# The minimum direct gap of NaNbO3 (R3m) as a function of the biaxial strain in the (0001) plane

At which biaxial strain in the (0001) plane does the minimum direct gap of NaNbO3 (R3m) reach 5.66 eV, within 0.01 eV? We answer this with a series of PBE0 calculations in Quantum ESPRESSO. The crystal structures used here had been relaxed beforehand with a different method, r2SCAN. Only the settings 0, +0.8, +1.6 and +2.4 % were available for the calculations, and any answer must be drawn from them.

We begin at 0 %, which yields 5.58 eV. With the first run at a limit of the range and its value too low, the search could move in one direction only. It turned next to +1.6 %, and the result was 5.64 eV.

A straight line through the last two runs reaches the target at about +2.13 %. The nearest available setting is +2.4 %, which gives 5.67 eV. This lies within the tolerance, so the search ends here.